The task: find among 12 crystals that contain aluminium one whose maximum zone-centre phonon frequency without LO shift is 868.9 cm⁻¹, within 20.0 cm⁻¹. I worked through the candidates one at a time with r2SCAN in the unnamed code. Each candidate's mean atomic mass was available before the search:

| candidate | mean atomic mass (u) |
|---|---|
| ScAlO3 (R-3c) | 23.99 |
| MnAlFe2 (Heusler) | 48.40 |
| AlGa2In3As6 (P3m1) | 80.03 |
| AlGaIn2Te4 (I-42m) | 104.59 |
| Nb2AlC (P6_3/mmc) | 56.20 |
| K2NaAlF6 (Fm-3m) | 24.22 |
| TiTaAlRh (P4mm) | 89.68 |
| Al2PN (R-3m) | 24.74 |
| Al4GaN5 (R-3m) | 24.77 |
| AlSb (wurtzite) | 74.37 |
| AlRu (CsCl type) | 64.03 |
| Al3CuPt (P3m1) | 67.91 |

Earlier results offer a useful hint for crystals that contain aluminium. Those with a higher mean atomic mass mostly have a lower maximum zone-centre phonon frequency without LO shift, so I chose with that in mind.

I began with AlGaIn2Te4 and got 315.1 cm⁻¹. Falling short of the target, I turned to a crystal with a lower mean atomic mass, Al4GaN5 at 24.77 u. It gives 858.4 cm⁻¹. That meets the target of 868.9 cm⁻¹, so this crystal is the one.